### Finding the strain along [111] under uniaxial stress that gives BP (zinc blende) the wanted density

Task: find the strain along [111] under uniaxial stress at which the density of BP (zinc blende) reaches 2.998 g/cm³, within 0.005 g/cm³. Calculations use GFN1-xTB in tblite. We can run at -4.5, -3, -1.5 and 0 % and at no other setting.

First run, at 0 %: 2.899 g/cm³. Current result: too low. From physics, stretching a crystal usually lowers its density. So the search moves to -1.5 %. Result: 2.931 g/cm³. By a straight line through the last two results, the target lies at about -4.6 %. Closest setting: -4.5 %. It gives 2.995 g/cm³. This is within the tolerance. The search ends after three runs.

The runs above are summarized in the table below, oldest first.

| strain (%) | density (g/cm³) |
|---|---|
| 0 | 2.899 |
| -1.5 | 2.931 |
| -4.5 | 2.995 |